### Finding the strain along [010] under uniaxial stress that gives Fe2Co3Ni3 (Fmmm) a target volume per atom

At what strain along [010] under uniaxial stress does Fe2Co3Ni3 (Fmmm) reach a volume per atom of 10.58 Å³, to within 0.01 Å³? To find out, we run PBEsol calculations in the unnamed code at several settings. Calculations are possible at -4.5, -3, -1.5 and 0 %, and at no other settings.

At -1.5 %, the first calculation comes out at 10.55 Å³.

The current result is too low. It is known that stretching a crystal usually gives it more volume, so the search continues with 0 %. This gives 10.58 Å³.

The result falls within the tolerance, which completes the search.